**Finding the pressure at which NbP (I4_1md) has the desired elastic constant C13**

At what pressure does the elastic constant C13 of NbP (I4_1md) reach 176.35 GPa, within 2.00 GPa? This is determined by calculations with PBEsol in VASP. Calculations are possible at 0, 3, 6 and 12 GPa and at no other settings.

The first run, at 6 GPa, gives 156.53 GPa. Since the result lies below the target and the direction is not yet known, a second run is made at 0 GPa, giving 136.12 GPa. The last two runs, joined by a straight line, point to about 11.8 GPa. At 12 GPa, the nearest setting available, the result is 175.98 GPa. The result lies within the tolerance of the target value, so the search is complete after three runs.